# The lattice parameter c of Li2ZrMoO6 (R3) as a function of pressure

This section determines the pressure at which Li2ZrMoO6 (R3) attains a lattice parameter c of 13.70 Å, within 0.01 Å, using PET-OMAD-S calculations carried out in UPET. Calculations are available at 0, 2.5, 5 and 7.5 GPa and at no other settings.

A first calculation is made at 2.5 GPa and returns 13.77 Å. The value so far is too high. Since pressure usually shortens the lattice parameters, the next setting is 5 GPa, which gives 13.70 Å. Since this falls within the tolerance, the search is complete.